Finding the pressure at which ZrTe (Pnma) reaches a target density

For ZrTe (Pnma), the aim is to find the pressure at which the density comes to 7.483 g/cm³, within 0.010 g/cm³, using MACE-MPA-0 calculations in MACE. Only the settings 0, 1, 2 and 3 GPa were available for the runs.

First, 0 GPa is tried, giving 7.413 g/cm³.

It is known that pressure raises the density. With the present value too low, the next run therefore uses 1 GPa, which yields 7.489 g/cm³.

This is within the tolerance, so the search ends here.

Exactly 7.483 g/cm³ would follow, by interpolation between the runs, at about 0.92 GPa.